**Which of the films that contain tellurium has the wanted electron affinity?**

The aim here is to find, among 14 films that contain tellurium, one with an electron affinity of 4.18 eV to within 0.05 eV. Each candidate is calculated in turn using LDA in SIESTA. From earlier calculations, we have the following values of band gap for the candidates.

| candidate | crystal structure | film | band gap (eV) |
|---|---|---|---|
| GaInTe5(100) | I-4 | 11.9 Å | 0.8 |
| SnPb2TeSe2(110) | I4/mmm | 9.2 Å | 0.3 |
| CaPbTeS(11-20) | – | 9 Å, S at the surface | 1.4 |
| Zn3TeSe2(10-10) | – | 10 Å, Te at the surface | 1.2 |
| GeSnTeSe(11-20) | R3m | 6.3 Å | 0.4 |
| ZnCd2Te2S(010) | Imm2 | 8.6 Å | 1.1 |
| MgCdTeS(11-20) | R3m | 4.3 Å | 2.7 |
| SrPbTe2(110) | – | 9 Å, Pb at the surface | 0.8 |
| BaSrTe2(110) | – | 9 Å, Ba at the surface | 1.9 |
| Ge2TeS(11-20) | R3m | 8.0 Å | 0.7 |
| ZnHgTeSe(11-20) | P3m1 | 6.4 Å | 1.8 |
| Cd2TeSe(100) | Pmn2_1 | 4.5 Å | 2.1 |
| Ge2PbTe3(11-20) | – | 13 Å, Pb at the surface | 0.5 |
| Zn2TeSe(11-20) | R3m | 8.3 Å | 1.9 |

Earlier work on films that contain tellurium suggests a helpful rule for them: where the band gap is larger, the electron affinity is mostly smaller. This guides the choice. The search opens with Zn3TeSe2(10-10), and its electron affinity is 4.00 eV. Too low, so a smaller band gap is called for. The next choice is ZnCd2Te2S(010), at 1.1 eV, and it yields 4.19 eV. That does it. The calculation for ZnCd2Te2S(010) gives 4.19 eV, which meets the target after two runs.